**Matching a target density within a set of crystals that contain fluorine**

The question here is which of 10 crystals that contain fluorine has a density of 3.9 g/cm³, within 0.1 g/cm³, where the density is calculated with SevenNet-l3i5 in SevenNet 0.13.0 one candidate at a time.

Below, each candidate is shown with its mean atomic mass, known beforehand.

```
candidate	structure	mean atomic mass (u)
CuSbF4	Cmmm	44
KTaF6	P4_2/mcm	42
K2CuF4	C2/m	31
NaLi2F3	P2/m	16
CaMnF4	I4/mcm	29
Li2TiF6	P4_2/mnm	20
SrSnF4	R-3m	47
Cs4TlF5	C2/m	83
Cs2CaHgF6	Fm-3m	62
Sr2OF2	Cmmm	46
```

Earlier results for crystals that contain fluorine show that those with a higher mean atomic mass mostly have a higher density, and this guides which candidate to try next.

1. The search begins with NaLi2F3, at 2.6 g/cm³.
2. Below target. A candidate with a higher mean atomic mass is taken: CuSbF4, mean atomic mass = 44 u, giving 4.7 g/cm³.
3. A straight line through the last two results puts the target at a mean atomic mass of about 33 u. Of the remaining candidates, K2CuF4 comes nearest with 31 u, and it gives 3.3 g/cm³.
4. The linear estimate from the last two results is a mean atomic mass of about 37 u, so we take KTaF6, whose mean atomic mass of 42 u is nearest among those left. It gives 3.9 g/cm³.

This is the crystal we were looking for, so the search ends here, after four runs.